## The band gap of Si2Sn (Imma) as a function of thickness of a hydrogen-capped film with (110) faces

For Si2Sn (Imma), the thickness of a hydrogen-capped film with (110) faces is sought at which the band gap equals 3.0 eV within a tolerance of 0.1 eV. The band gap is calculated with PBE using GPAW. Calculations are available only at 3.9, 5.8, 7.7 and 9.7 Å.

The search begins at 9.7 Å, where the result is 1.2 eV.

A value that is too low at the very edge of the range leaves only one direction open. Accordingly, 7.7 Å is tried next, with a result of 1.5 eV.

The target has not yet been reached, although the last step went the right way. The next calculation is carried out beyond the previous setting, at 5.8 Å, giving 2.1 eV.

The result approached the target without reaching it, so the search continues in the same direction. At 3.9 Å the value is 3.0 eV.

The target of 3.0 eV is thus reached at 3.9 Å, where the calculation gives 3.0 eV.

The table below summarises every run described above, in the sequence in which it was performed.

| thickness (Å) | band gap (eV) |
|---|---|
| 9.7 | 1.2 |
| 7.7 | 1.5 |
| 5.8 | 2.1 |
| 3.9 | 3.0 |